A wanted transverse speed of sound among crystals that contain manganese: work so far

My aim is a crystal among 9 crystals that contain manganese with a transverse speed of sound of 1.5 km/s, give or take 0.1 km/s. I run PET-OMat-S+D3(BJ) calculations in UPET 0.3.1 for one candidate after another. For every candidate I already have the mean atomic mass, given in this table.

```
candidate          structure  mean atomic mass (u)
Li2MnF6             P4_2/mnm                 20.31
MnHgTe2                   Cm                127.68
Mn3HgSeS3                 Pm                 67.57
RbKMn2F6               Fm-3m                 34.84
RbMnF3      cubic perovskite                 39.48
Ca2TiMn2O8              C2/m                 28.15
KMnF3       cubic perovskite                 30.21
MnZnTe2                   Cm                 93.88
MgMnTe2               Pmn2_1                 83.61
```

Earlier results for crystals that contain manganese show that those with a higher mean atomic mass mostly have a lower transverse speed of sound, and I used this to guide my choice.

The first calculation, for RbMnF3, gives 2.7 km/s. Above target, so the next candidate is MnZnTe2, with a higher mean atomic mass of 93.88 u. It gives 1.5 km/s. This crystal meets the target of 1.5 km/s, and I stopped the search here.